Screening crystals that contain bismuth for a target transverse speed of sound

Out of 12 crystals that contain bismuth, I wanted one whose transverse speed of sound came to 3.158 km/s within 0.070 km/s. I ran PBEsol calculations in GPAW, one candidate after another.

Here is the mean atomic mass for each candidate, which was known beforehand.

```
candidate                  mean atomic mass (u)
NaLi5Bi2 (P3m1)                              59
LiCdBi (half-Heusler)                       109
ZnPd2Bi (Heusler)                           122
BaAgBi (P6_3/mmc)                           151
NaBeBi (P6_3/mmc)                            80
Sr3BiP (Pm-3m)                              101
KSnBi (P6_3mc)                              122
CuBiPCl (Pmn2_1)                             85
K2NbBiO6 (Fm-3m)                             48
KZnBi (P4/nmm)                              104
Mg6BiAs3 (Cm)                                58
RbBiO3 (cubic perovskite)                    68
```

I relied on a trend seen in earlier results for crystals that contain bismuth: a higher mean atomic mass mostly came with a lower transverse speed of sound. I started with KZnBi, which gave 1.377 km/s. The result fell short, so the next pick was K2NbBiO6, which has a lower mean atomic mass (48 u). That gave 4.100 km/s. Joining the last two results with a straight line gave about 67 u for the mean atomic mass needed. I picked RbBiO3 (68 u), the nearest one left, and got 3.161 km/s. The result was within the tolerance, so the search among the crystals ended here after three runs.